Tuning the band gap of ScNbPb2O6 (Amm2) by varying the biaxial strain in the (001) plane

To find the biaxial strain in the (001) plane at which ScNbPb2O6 (Amm2) has a band gap of 2.546 eV (within 0.004 eV), I ran WC calculations in GPAW 26.7.0. All geometries come from an earlier relaxation with PBEsol. Only -2, -1, 0, +1 and +2 % are available as settings for the runs.

Starting at +1 %, the result is 2.633 eV.

That is too high, and one run does not show which way to go, so the second run is at −1 %. It gives 2.588 eV.

A linear estimate from the last two points puts the target near −2.9 %. The closest setting that can be run is −2 %, and it gives 2.548 eV.

The value is acceptably close to 2.546 eV, so no further runs are needed.